## The mean nearest-neighbour distance of crystals that contain niobium and the search for a match

Which of 13 crystals that contain niobium has a mean nearest-neighbour distance of 1.842 Å, within 0.020 Å? We calculate the mean nearest-neighbour distance for one candidate at a time, with SevenNet-l3i5 in SevenNet 0.13.0. The table below gives the mean atomic mass of each candidate, which is known in advance.

| candidate | mean atomic mass (u) |
|---|---|
| GdNbO4 (C2/c) | 52 |
| Nb2CrCN2 (Immm) | 46 |
| Zr3NbN4 (Pm-3m) | 53 |
| LuNbGe2O8 (I-4m2) | 45 |
| NbAlO4 (C2/m) | 31 |
| Ba3MgNb2O9 (P-3m1) | 51 |
| Nb3W3C5 (Cm) | 81 |
| Nb3AlC2 (P6_3/mmc) | 55 |
| TaNbAg2O6 (R3) | 59 |
| NbBiN2Cl2 (Cmmm) | 67 |
| NbMo (CsCl type) | 94 |
| Ta3NbC4 (I4/mmm) | 85 |
| YNbGe2O8 (I-4) | 38 |

Earlier results for crystals that contain niobium show a pattern. Those with a higher mean atomic mass mostly have a larger mean nearest-neighbour distance. This guides the choice of the next candidate. For Nb3W3C5, the first candidate, the mean nearest-neighbour distance is 2.142 Å. That is too high. So the next crystal should have a lower mean atomic mass. We pick TaNbAg2O6, with 59 u. It gives 2.042 Å. Too high. LuNbGe2O8 has a lower mean atomic mass, namely 45 u, so it comes next. It gives 1.831 Å. This is the crystal the search was looking for.